Goal: a Drude plasma energy of 3.076 eV for TiH2 (fluorite), within 0.020 eV, by choice of biaxial strain in the (001) plane. The runs are done with r2SCAN in the unnamed plane-wave code. Only the settings -4.5, -3, -1.5 and 0 % are available for runs.

We start at 0 % and obtain 2.959 eV.

The first result, taken at an end of the range, was too low. This leaves only one direction open. Running with -1.5 % gives 3.069 eV.

The result lies within the tolerance, and the target of 3.076 eV is met after two runs.